# Candidates among crystals that contain hafnium for a specified density of states near the Fermi level

The aim is to find, among 10 crystals that contain hafnium, a crystal with a density of states near the Fermi level of 0.117 states/eV per atom, to within 0.020 states/eV per atom. Each candidate is calculated in turn with r2SCAN in VASP. Earlier calculations supply the following mean nearest-neighbour distances for the candidates.

| candidate | structure | mean nearest-neighbour distance (Å) |
|---|---|---|
| HfCl2 | fluorite | 2.69 |
| Hf4TiC2N3 | R3m | 2.24 |
| Zr2HfNiSi4 | Pm | 2.48 |
| HfTiTe4 | Cmmm | 2.77 |
| HfTiB4 | P6/mmm | 2.00 |
| HfMoC2 | R-3m | 2.23 |
| ZrHf4N5 | Immm | 2.24 |
| HfTiV2Si4 | R3m | 2.50 |
| HfNbC2 | P4/mmm | 2.28 |
| Ba2HfRuO6 | P4/mmm | 2.20 |

Among crystals that contain hafnium, a larger mean nearest-neighbour distance has mostly gone with a higher density of states near the Fermi level in earlier results. This guides which candidate I try next.

First, Zr2HfNiSi4: 0.512 states/eV per atom. The result is above the target. Next is HfMoC2, whose mean nearest-neighbour distance is smaller at 2.23 Å. It gives 0.297 states/eV per atom. The linear estimate from the last two runs is a mean nearest-neighbour distance near 2.02 Å. The closest remaining candidate is HfTiB4, at 2.00 Å. It gives 0.120 states/eV per atom. This crystal fits the requirement. Search complete.